At which thickness of a film with (11-20) faces does the surface energy of InAg2Au (P3m1) reach 0.730 J/m², within 0.007 J/m²? This is determined by calculations with PBEsol in VASP 6.6.1. No settings other than 4.5, 6, 7.5 and 9 Å were considered in the calculations.

The value obtained in the first run, at 4.5 Å, is 0.878 J/m².

A value that was too high was obtained in the first run, which used one of the two extreme settings. The remaining candidates all lay on one side, and 6 Å was taken next. The result was 0.756 J/m².

Since the target was approached but not reached, the setting is moved further, to 9 Å. This gives 0.731 J/m².

This value lies within the tolerance, so the search was concluded after three runs.